## Search for the biaxial strain in the (010) plane that gives Na6ZnSn2 (C2/m) the wanted density

The aim is to find the biaxial strain in the (010) plane at which Na6ZnSn2 (C2/m) has a density of 2.85 g/cm³ (within 0.01 g/cm³), using PBEsol calculations carried out with VASP. Only the settings 0, +1.2, +2.4 and +3.6 % were accessible in the calculations.

At 0 %, the initial value is 2.96 g/cm³. It is known that stretching a crystal usually lowers its density. With the current value too high, +1.2 % is chosen next and yields 2.90 g/cm³. A straight line through the last two runs reaches the target at about +2.2 %. The nearest available setting is +2.4 %, which gives 2.84 g/cm³. The result meets the target of 2.85 g/cm³ within the tolerance, which ends the search.